### HfNF (half-Heusler): determination of the thickness of a film with (110) faces that yields a specified band gap

The aim is to find the thickness of a film with (110) faces at which the band gap of HfNF (half-Heusler) reaches 4.348 eV, within 0.010 eV. This is determined by calculations with HSE06@PBE in GPAW 26.7.0. These calculations start from structures relaxed with a different method, PBEsol. Runs can be carried out at 5.4, 9.1, 12.7 and 16.3 Å and at no other settings.

The first setting tested was 12.7 Å, giving 4.323 eV. The value falls short of the target, and with a single point the direction of change is unknown. A second calculation at 5.4 Å gave 4.029 eV. The last step went the wrong way, so the next run was placed on the other side, at 16.3 Å. It gave 4.349 eV. The required value of 4.348 eV is reproduced within the tolerance. No further settings were tried.